Among 13 crystals of space group P4/mmm, one is sought whose mean nearest-neighbour distance equals 2.1412 Å, to within 0.0300 Å. Candidates are calculated one after another with PBEsol, using VASP.

Each candidate's mean atomic mass has been determined previously and is shown below.

| candidate | mean atomic mass (u) |
|---|---|
| Sc2CuAg | 65.33 |
| HfNbSiC | 77.87 |
| In4NiAu | 119.16 |
| SrSc2ZrO6 | 36.48 |
| AlPt | 111.03 |
| Sr2FeRuO6 | 42.81 |
| NaYPb2O6 | 62.23 |
| Ba2ScNbO6 | 50.85 |
| CuRh | 83.23 |
| Sr2GePbO6 | 55.11 |
| Hf2MnCo | 117.71 |
| Cs2AlTlCl6 | 70.99 |
| Zr4Cu3Ir | 93.47 |

Earlier results for crystals of space group P4/mmm show that those with a higher mean atomic mass mostly have a larger mean nearest-neighbour distance, and this tendency guides the choice of candidates.

The initial candidate, CuRh, gives a value of 2.6046 Å. Because this value is above the target, the next calculation concerns Sr2FeRuO6, whose mean atomic mass is lower, at 42.81 u. It returns 2.0803 Å. A linear estimate from the last two results puts the target near a mean atomic mass of 47.50 u. Of the candidates still available, Ba2ScNbO6, at 50.85 u, is closest, and its calculation yields 2.1613 Å. The value lies within the tolerance of the target, and the crystal sought has been identified after three runs.